Goal: among 11 crystals of three elements, find one whose mean nearest-neighbour distance is 2.600 Å within 0.040 Å. Calculations use AM05 in Quantum ESPRESSO, one crystal at a time. We already have the mean atomic mass for each crystal, listed below.

```
candidate	mean atomic mass (u)
ScAlO3 (R-3)	24
SrTiO3 (cubic perovskite)	37
Ca4TeSe3 (Pm-3m)	66
BaMg2Sb2 (P-3m1)	86
TiSiC2 (P6_3mc)	25
Y2MgO4 (I4/mmm)	38
GaInSb2 (P-4m2)	107
AgNbO3 (P4mm)	50
Sc2AlN3 (P-3m1)	26
LaClO (P4/nmm)	63
VRuSb (half-Heusler)	91
```

Earlier results show a trend for crystals of three elements. A higher mean atomic mass usually comes with a larger mean nearest-neighbour distance. We choose candidates with this in mind.

First candidate: TiSiC2, with 1.930 Å. That falls short. A higher mean atomic mass should help, so we take Ca4TeSe3 with 66 u. It yields 3.002 Å. Fitting a straight line to the last two results points to about 51 u in mean atomic mass. Among those left, AgNbO3 is nearest with 50 u. Its result is 2.062 Å. A line through the last two points suggests a mean atomic mass of roughly 59 u. Among those left, LaClO is closest at 63 u and gives 2.628 Å. That matches 2.600 Å. The search ends after four runs.